## Tuning the maximum zone-centre phonon frequency without LO shift of BeSe (zinc blende) through the pressure

At which pressure does the maximum zone-centre phonon frequency without LO shift of BeSe (zinc blende) reach 534.1 cm⁻¹, to within 4.0 cm⁻¹? Calculations with PBEsol in GPAW 26.7.0 answer the question. The available runs cover 0, 3, 6 and 12 GPa and nothing in between.

A first run at 0 GPa returns 510.5 cm⁻¹. With the first run at an extreme setting already falling short, the search can move in one direction only. It continues with 6 GPa and obtains 558.6 cm⁻¹. A linear estimate from the last two results points to about 2.9 GPa. We run the nearest available setting, 3 GPa, and get 535.7 cm⁻¹. This lies close enough to the target to end the search.